I search 13 crystals of two elements for an isotopically pure lattice thermal conductivity at 300 K of 186.70 W/(m K), within 7.00 W/(m K). Each candidate gets its own PET-OMAD-S calculation in UPET. The table below lists the Debye temperature of each candidate from earlier calculations.

| candidate | elastic Debye temperature (K) |
|---|---|
| Li2S (antifluorite) | 570.97 |
| Si7Ge5 (P3m1) | 423.36 |
| MgTe (wurtzite) | 181.64 |
| BeS (zinc blende) | 694.35 |
| Si9C (I-4) | 648.62 |
| Ga2O3 (R-3c) | 593.08 |
| BeO (P4_2/mnm) | 1082.54 |
| CdSe (wurtzite) | 175.13 |
| CaSe (rock salt) | 322.84 |
| ZrO2 (P2_1/c) | 550.75 |
| Si9Ge (I-4) | 523.25 |
| HfO2 (P2_1/c) | 457.32 |
| SiS2 (I-42d) | 298.40 |

Earlier results for crystals of two elements show that those with a higher Debye temperature mostly have a higher isotopically pure lattice thermal conductivity at 300 K, and I use that to guide the choice.

For CdSe, the first candidate, the isotopically pure lattice thermal conductivity at 300 K comes out at 7.88 W/(m K). The value is too low. Next is Si9C, with a higher Debye temperature of 648.62 K, and it gives 59.82 W/(m K). Since the result lies below the target, I pick BeO, whose Debye temperature is higher at 1082.54 K. It gives 183.03 W/(m K). This lies within the tolerance, so the search ends with this crystal after three runs.